### Adjusting shear strain between [010] and [100] to bring Si3SnO8 (P2/m) to a target mean nearest-neighbour distance

For Si3SnO8 (P2/m) I look for the shear strain between [010] and [100] that brings the mean nearest-neighbour distance to 1.7802 Å, give or take 0.0007 Å, using rigid-ion Morse in LAMMPS 22 Jul 2025. The settings available to me are 0, +1.8, +3.6 and +5.4 %, and no others.

Starting point: 0 %, giving 1.7940 Å. The first run already sat at an end of the available settings and gave a value that is too high. Only one direction is left to try. I took +1.8 %, which gives 1.7833 Å. The step went the right way but fell short. At +5.4 %, further on, I get 1.7787 Å. Drawing a straight line through the last two results, I expect the target near +4.2 %. I run the closest setting, +3.6 %, and get 1.7805 Å. The result matches the target of 1.7802 Å closely enough, so I end the search.